**KNaLi2Se2 (P4mm): setting the maximum zone-centre phonon frequency without LO shift by means of biaxial strain in the (001) plane**

Calculations with PBE in VASP 6.6.1 are carried out at several settings of biaxial strain in the (001) plane in order to determine where the maximum zone-centre phonon frequency without LO shift of KNaLi2Se2 (P4mm) reaches 386 cm⁻¹, within 1 cm⁻¹. Runs can be carried out at -2, -1, 0, +1 and +2 % only.

A first calculation is carried out at +1 %. It gives 370 cm⁻¹. This is too low. Since a single run does not show in which direction to move, a second run is made at 0 %, giving 376 cm⁻¹.

Fitting a straight line to the two most recent runs gives an estimate of about -1.7 %. The nearest setting that can be used is -2 %, where the result is 386 cm⁻¹. This value agrees with the target of 386 cm⁻¹ within the tolerance, so no further run is required.